Search for a target density among crystals of space group P-62m

The density of 12 crystals of space group P-62m is calculated one candidate at a time, with PBEsol in GPAW 26.7.0, until one comes within 0.2 g/cm³ of 5.9 g/cm³.

For each candidate, the mean atomic mass is known in advance. The values are:

```
candidate    mean atomic mass (u)
Ca3Ag3Sb2As                  84.7
ZrHfAl2Pd2                   89.4
CaAgAs                       74.3
Zr3Cu4Ge2                    74.8
K3Ta3B2O12                   43.7
VCoSi                        46.0
Li5AgTe3                     58.4
Na5LiSe6                     49.6
YAlPt                       103.7
TiRuP                        60.0
Au6Si2B                     138.8
YRuB                         66.9
```

The choice was guided by a trend found in earlier results for crystals of space group P-62m: where the mean atomic mass is higher, the density is mostly higher as well.

1. The first candidate is Au6Si2B, with a calculated density of 14.1 g/cm³.
2. The result lies above the target, so Li5AgTe3, whose mean atomic mass is lower at 58.4 u, is calculated next. It yields 3.9 g/cm³.
3. By a straight line through the last two points, the target corresponds to a mean atomic mass of about 74.2 u. CaAgAs, with 74.3 u, is the closest of the remaining crystals and gives 6.0 g/cm³.

This crystal is therefore the one sought.